Strain along [100] under uniaxial stress and the uniaxial stress of Si2GeSnO8 (Immm)

This section determines the strain along [100] under uniaxial stress at which the uniaxial stress of Si2GeSnO8 (Immm) reaches 3.8 GPa, within 0.7 GPa, using CHGNet 0.3.0 calculations in the chgnet package. Calculations are available only at the settings -2, -1, +1 and +2 %.

The first run, at −2 %, gives −7.0 GPa.

Physical reasoning fixes the next step. The present value is too low, and more stretching needs more tensile stress, so the search continues with −1 %, giving −3.3 GPa.

By a linear estimate through the last two points, the target lies at about +0.9 %. The next run therefore uses +1 % and gives 3.9 GPa.

The result therefore matches the target of 3.8 GPa within the tolerance, and no further runs are needed.